We are looking among 10 crystals that contain magnesium for one with an effective electron mass of 0.114 mₑ, give or take 0.010 mₑ. Each candidate is calculated separately with MS2 in VASP. Structure relaxation was done first, with PBE, and the values here build on those structures.

The table shows the band gap of every candidate, taken from earlier calculations.

```
candidate    structure  band gap (eV)
Mg4SiGeO8         P3m1          4.132
Mg2Zn5CdSe8        R3m          1.350
Mg4MnO5           R-3m          1.763
Mg5HgO6           P2/m          1.522
LiMg6GaO8       P4/mmm          2.689
MgH4BrClO2          Cm          5.045
MgZn2CdO4         Amm2          0.762
MgPbSeS           Pmm2          0.410
MgSiN2          Pna2_1          4.294
MgZnCd2Te4          Cm          1.337
```

Among crystals that contain magnesium, a larger band gap has mostly gone with a larger effective electron mass in earlier results. That guides which candidate we try.

First up is Mg4SiGeO8, which gives 0.404 mₑ. Above the target, so a smaller band gap is next: LiMg6GaO8 with 2.689 eV. Result: 0.422 mₑ. Against the rule of thumb, LiMg6GaO8 landed further from the target. The band gap clearly is not the whole story, so we keep going. Since that is too high, we choose Mg2Zn5CdSe8, with a smaller band gap of 1.350 eV, and obtain 0.128 mₑ. A straight line through the last two results puts the target at a band gap of about 1.286 eV. The nearest remaining candidate is MgZnCd2Te4, at 1.337 eV, and it gives 0.115 mₑ. That matches the target 0.114 mₑ within the tolerance, so this is the crystal we wanted.